Tuning the density of AlIn3O6 (R3) by biaxial strain in the (0001) plane

At which biaxial strain in the (0001) plane does the density of AlIn3O6 (R3) come to 6.40 g/cm³, to within 0.01 g/cm³? This question is addressed through PBE calculations carried out in VASP. The runs are restricted to -1.2, 0, +1.2 and +2.4 %, and no other settings are available.

The initial run was made at 0 % and produced 6.48 g/cm³. It is established that stretching a crystal usually lowers its density. Given that the value so far is too high, the next setting to examine is +1.2 %, and its result is 6.40 g/cm³. The tolerance is met, and the search is accordingly closed.